We searched 13 crystals of three elements for one with a bulk modulus of 372.14 GPa (within 10.00 GPa). Candidates were calculated one after another with HSE06 in the unnamed code.

Values of mean nearest-neighbour distance for all candidates were available from earlier calculations:

| candidate | mean nearest-neighbour distance (Å) |
|---|---|
| ZrHfAl4 (F-43m) | 2.79 |
| Ti2GaMo (P4/mmm) | 2.72 |
| Ge5SnN8 (Pm) | 1.84 |
| Zr4Si3Ge5 (Cm) | 2.63 |
| Ta2VN3 (R32) | 2.16 |
| TaV3C4 (Pm-3m) | 2.11 |
| Co2IrSn3 (Cmmm) | 2.61 |
| In4NiPd (P4/mmm) | 2.69 |
| InAuSn (half-Heusler) | 2.88 |
| Y3Mg2Zn (P-3m1) | 3.21 |
| Ta3MoN4 (P-6m2) | 2.20 |
| TaNb2N3 (R32) | 2.21 |
| NbW4Mo (C2/m) | 2.74 |

For crystals of three elements, earlier results indicated that the bulk modulus is mostly lower where the mean nearest-neighbour distance is larger. The choice was guided by this. We started with TaNb2N3, which gave 358.97 GPa. This was too low, so a crystal with a smaller mean nearest-neighbour distance came next: Ta2VN3, whose mean nearest-neighbour distance is 2.16 Å. It gave 368.86 GPa. Ta2VN3 met the target with 368.86 GPa, after two runs.